For WMo3N4 (P-6m2), I need the strain along [11-20] under uniaxial stress that brings the density to 10.763 g/cm³, within 0.009 g/cm³. The runs use r2SCAN in the unnamed plane-wave code. My choice is limited to -1.6, -0.8, 0, +0.8 and +1.6 %.

The first run, at 0 %, gives 10.829 g/cm³. I need to correct a value that is too high. Given that stretching a crystal usually lowers its density, the setting to try is +1.6 %. It yields 10.735 g/cm³.

A straight line through the last two runs reaches the target at about +1.12 %. The nearest setting available is +0.8 %, which gives 10.782 g/cm³. There is no setting to report. The target sits between the results for the adjacent settings +0.8 % and +1.6 %, and neither is close enough. Of the two, +0.8 % is closer (10.782 g/cm³). On a straight line between them, 10.763 g/cm³ corresponds to about +1.12 %.